Tuning the band gap of SnSiO4 (P2_1/c) by pressure

Calculations with revTPSS, run in VASP, were set up to find the pressure at which the band gap of SnSiO4 (P2_1/c) reached 2.46 eV, give or take 0.02 eV. The atomic positions and cells came from an earlier relaxation with PBEsol. Only a fixed set of settings was available for the simulations: 0, 2.5, 5 and 7.5 GPa.

The search began at 0 GPa, which gave 2.29 eV. Since the first run, at one end of the settings, had landed too low, the remaining candidates all lay on one side of it. The calculation at 2.5 GPa followed and returned 2.40 eV. A straight line through the last two runs reached the target at about 3.9 GPa. The nearest available setting was 5 GPa, which gave 2.50 eV. No setting hit the mark. The neighbours 2.5 GPa and 5 GPa bracketed 2.46 eV, yet both missed by more than the tolerance allowed. Of the two, 5 GPa came closest, with 2.50 eV, and a straight line through both results crossed the target near 4.0 GPa.